Question: which strain along [100] under uniaxial stress gives AlGa2SbAs2 (Imm2) a volume per atom of 24.83 Å³, within 0.02 Å³? It is answered by runs with r2SCAN in VASP. Runs can be done only at -2.25, -1.5, -0.75 and 0 %.

Run one is made at -2.25 % and gives 24.53 Å³. So far the result is too low, and stretching a crystal usually gives it more volume. This points to -1.5 % as the next setting. It gives 24.64 Å³.

A straight line through the last two runs reaches the target at about -0.20 %. The nearest available setting is 0 %, which gives 24.84 Å³. This is within the tolerance, so the search ends here.